Calculations with PBE, performed in Quantum ESPRESSO 7.5, are used to locate the strain along [100] under uniaxial stress at which SiGeO4 (Cmmm) has a minimum direct gap of 2.84 eV, within 0.01 eV. Calculations are available only at the following settings: -2, -1, 0, +1 and +2 %.

The search begins at 0 %, where the result is 2.74 eV.

Because the value is below the target and its trend is not yet known, the next run is placed at -1 %. It gives 2.79 eV.

On a linear estimate from the last two runs, the target lies near -2.0 %. The nearest setting on offer is -2 %, with a result of 2.83 eV.

That is close enough to the target of 2.84 eV, so the search stops after three runs.

The runs described above are gathered here in a single table, arranged in the order of their execution.

```
strain (%)  minimum direct gap (eV)
0                              2.74
-1                             2.79
-2                             2.83
```